**Which of the crystals of four elements comes closest to a target elastic constant C12**

To find a crystal among 10 crystals of four elements with an elastic constant C12 of 30 GPa (within 5 GPa), I calculated candidates one at a time using PET-OMat-S in UPET.

From earlier calculations, the volume per atom of each candidate is already known:

```
candidate   structure  volume per atom (Å³)
AlTlAg2S4         I-4                 23.96
HfZnFe2O6          R3                 11.18
Ta4V6SiSn       P-3m1                 15.50
MgAg2SiTe4        I-4                 31.99
Nb4WCN4           R3m                 11.04
Ba2NbFeO6      P4/mmm                 13.98
Ba2AlPSe6      P4/mmm                 26.03
Al3NiIrRu        P3m1                 13.12
Ba4HgSnS6       P-3m1                 30.00
KNdMgHg         F-43m                 31.19
```

The choice is guided by a trend seen in earlier results for crystals of four elements: a larger volume per atom mostly goes with a lower elastic constant C12.

The first candidate is AlTlAg2S4, and its elastic constant C12 comes out as 48 GPa. That is too high, so a crystal with a larger volume per atom comes next: Ba4HgSnS6, whose volume per atom is 30.00 Å³. It gives 110 GPa. Here Ba4HgSnS6 breaks the rule of thumb, moving away from the target, so more than volume per atom matters. With the last result too high, MgAg2SiTe4 follows (volume per atom 31.99 Å³, which is larger), and it gives 32 GPa. It falls within the tolerance, so the crystal has been found.